Dependence of the density of Ga4SeS3 (P3m1) on biaxial strain in the (0001) plane

Calculations with PBE+D3(BJ), performed in VASP, were used to establish at which biaxial strain in the (0001) plane the density of Ga4SeS3 (P3m1) came to 4.15 g/cm³ within a tolerance of 0.01 g/cm³. Runs were possible only at the following settings: 0, +0.5, +1 and +1.5 %.

The first run, at 0 %, gave 4.25 g/cm³. The current value was too high, and because stretching a crystal usually lowers its density, the search turned to the side this implied. At +1 % the result was 4.18 g/cm³. A linear estimate from the last two runs placed the target near +1.43 %. The run was made at the closest available setting, +1.5 %, and gave 4.15 g/cm³. This value satisfied the tolerance set for the target, and the search finished after three runs in total.